Take Hf3TiSe7S (single layer). Which biaxial strain in its plane gives it a film height of 3.127 Å, to within 0.008 Å? We'll find out by running PET-MAD-S 1.6 in UPET. The choices are 0, +1, +2 and +4 %. Those are the only settings we can run.

First run: 0 %. Result: 3.202 Å. Too high at the extreme setting. So we can drop that end and look only the other way. +1 % is next. The result is 3.164 Å. Put a straight line through those two points. The target sits at roughly +2.0 %. We run +2 %, the nearest setting, and get 3.127 Å. That is within the tolerance. We stop here.